**Strain along [11-20] under uniaxial stress as a control parameter for the uniaxial stress of Sc2O3 (R3m)**

The aim was to identify the strain along [11-20] under uniaxial stress at which Sc2O3 (R3m) has a uniaxial stress of 1.492 GPa, within 0.300 GPa. To this end, CHGNet 0.3.0 calculations were carried out with the chgnet package. Only the settings -2.4, -1.2, +1.2 and +2.4 % could be sampled in the calculations.

The first calculation, performed at +2.4 %, yielded 2.510 GPa. The value obtained so far was too high. Since more stretching needs more tensile stress, the search moved to -1.2 %, which gave -1.523 GPa. A linear estimate from the previous two runs suggests +1.5 %. Accordingly, +1.2 % was chosen as the nearest available setting, yielding 1.456 GPa. Agreement within the tolerance was thereby reached after three runs, and the search was ended.